## Dependence of the lattice parameter a of Zr4CN3 (Pm-3m) on share of Zr replaced by Pb

For Zr4CN3 (Pm-3m), the share of Zr replaced by Pb is sought that gives a lattice parameter a of 4.58 Å, with a tolerance of 0.01 Å. All runs use PBEsol in Quantum ESPRESSO. The protocol allows calculations at 0, 6.25, 12.5 and 25 % and at no intermediate or further settings.

An initial run at 25 % returns 4.69 Å. The first run used an end setting of the range and its result was too high, so only settings on one side remain. The next is 6.25 %, which gives 4.62 Å. The change was in the right sense but too small. A run further along, at 0 %, yields 4.58 Å. This meets the target of 4.58 Å: at 0 % the result is 4.58 Å, after three runs in all.